Goal: a minimum direct gap of 0.881 eV, within 0.060 eV, among 10 films that contain phosphorus. Candidates are calculated singly with r2SCAN+rVV10 in the unnamed plane-wave code. Table: mean nearest-neighbour distance for each candidate, taken from earlier calculations.

```
candidate         crystal structure    film  mean nearest-neighbour distance (Å)
Ca4P2O(100)                  I4/mmm   9.0 Å                                2.518
LaZnPO(100)                  P4/nmm  10.0 Å                                2.344
Ga3As2P(100)                  I-4m2  10.0 Å                                2.386
HgP4(010)                    P2_1/c  15.6 Å                                2.255
In3SbAsP(100)                  Imm2   8.7 Å                                2.615
GaP(110)                zinc blende  15.6 Å                                2.338
AlP(10-10)                 wurtzite  13.4 Å                                2.329
SrCaCu2P2(11-20)              P-3m1   8.0 Å                                2.468
YPO4(110)                  I4_1/amd   7.3 Å                                1.665
BP(110)                 zinc blende  16.1 Å                                1.941
```

Earlier results for films that contain phosphorus show that those with a larger mean nearest-neighbour distance mostly have a smaller minimum direct gap. This guides the choice of the next candidate.

The calculation for GaP(110), the first candidate, gives 1.965 eV.

Above the target: the next choice is In3SbAsP(100), with a larger mean nearest-neighbour distance of 2.615 Å, giving 0.907 eV.

This is the crystal sought. It was found after two runs.